### What pressure gives SiS2 (I-42d) the band gap we want?

We want the pressure at which SiS2 (I-42d) has a band gap of 3.278 eV, to within 0.040 eV, and we find it with r2SCAN calculations in the unnamed plane-wave code. Only 0, 1.5, 3 and 6 GPa are available as settings for the runs.

To begin with, a run at 0 GPa gives 3.535 eV. The opening run sat at one end of the range of settings, and its value was too high. With only one direction left to explore, we move to 3 GPa, which produces 3.069 eV. The last two runs, joined by a straight line, reach the target at roughly 1.7 GPa. So the next run is at 1.5 GPa, the nearest setting available, giving 3.292 eV. With this result inside the tolerance, the search is complete after three runs.

All of the runs mentioned so far are collected below, in the order they were done.

| pressure (GPa) | band gap (eV) |
|---|---|
| 0 | 3.535 |
| 3 | 3.069 |
| 1.5 | 3.292 |